The question is at which strain along [001] under uniaxial stress the uniaxial stress of La4NiO8 (Cmmm) reaches 1.37 GPa, within 0.10 GPa. Calculations with PBEsol in Quantum ESPRESSO 7.5 answer it. Calculations are available only at -1, -0.5, +0.5 and +1 %.

The search starts at -1 %. The result is -1.49 GPa.

The current value is too low. From physics, more stretching needs more tensile stress. The search therefore moves to -0.5 %. This run gives -0.75 GPa.

Drawing a straight line through the last two results gives about +0.93 % for the target. The nearest setting available is +1 %. It yields 1.34 GPa.

That meets the target of 1.37 GPa. No further runs are needed.